Finding the thickness of a film with (0001) faces that gives AlGaO3 (R-3) a chosen band gap

We look for the thickness of a film with (0001) faces that gives AlGaO3 (R-3) a band gap of 2.732 eV, to within 0.040 eV. Each run is a PBE calculation in Quantum ESPRESSO 7.5. For this search, the available settings are 4.5, 8.9, 13.4 and 17.9 Å. Values in between cannot be calculated.

At 17.9 Å, the first run gives 3.612 eV. At the end of the range, the first run gave a value that is too high. That leaves settings on one side only. Next is 8.9 Å, which gives 3.522 eV. That step went the right way, but not far enough. So 4.5 Å, further on, comes next. It gives 2.718 eV. The result matches 2.732 eV within the tolerance. We stop here.